**Which of the films that contain iron has the wanted net spin moment per atom**

The target is a net spin moment per atom of 2.19 μB, with a tolerance of 0.08 μB, among 16 films that contain iron. Each candidate is calculated separately with LDA in SIESTA 5.4.2. Before these calculations, the structures had been relaxed with PBEsol.

The density of states near the Fermi level of each candidate is already known from earlier calculations:

| candidate | crystal structure | film | DOS within 0.2 eV of the Fermi level (states/eV per atom) |
|---|---|---|---|
| FeNi2Pt(110) | Pmmm | 4.2 Å | 1.09 |
| FeB4(010) | Pnnm | 7.9 Å | 0.35 |
| MnFeCo2(110) | P4mm | 5.1 Å | 1.60 |
| V2MnFe(110) | P4/mmm | 6.0 Å | 1.11 |
| ZnCrFeCo(110) | F-43m | 4.1 Å | 1.29 |
| AlFe3(110) | Fm-3m | 8.0 Å | 0.95 |
| Fe3Ni2Pt(100) | Cmmm | 5.4 Å | 1.03 |
| Fe2Ni(0001) | CdI2 type | 12.1 Å | 1.28 |
| Fe2Sb3P(010) | – | 13 Å, P at the surface | 0.65 |
| Fe3Sn(110) | Fm-3m | 6.3 Å | 1.04 |
| Al2Fe3Rh5(110) | – | 10 Å, Al at the surface | 0.83 |
| Fe2NiPt(110) | Pmmm | 4.2 Å | 1.22 |
| MnFe2(001) | Fmmm | 6.0 Å | 1.50 |
| Fe2CoNi(110) | Pmmm | 6.1 Å | 1.19 |
| Fe3W(111) | Cu3Au type | 6.2 Å | 1.31 |
| Fe2Sb3As(010) | – | 13 Å, As at the surface | 0.67 |

Earlier results for films that contain iron show that those with a higher density of states near the Fermi level mostly have a larger net spin moment per atom. That guides the choice of the next candidate.

1. For FeB4(010), the first candidate, the result is 0.04 μB.
2. The last result lies below the target. Going to a higher density of states near the Fermi level, the choice is ZnCrFeCo(110) with 1.29 states/eV per atom, giving 1.54 μB.
3. The result is below the target, so I moved to a crystal with a higher density of states near the Fermi level, namely MnFeCo2(110) at 1.60 states/eV per atom. It gives 2.20 μB.

That is within the tolerance, so this crystal is the one being looked for.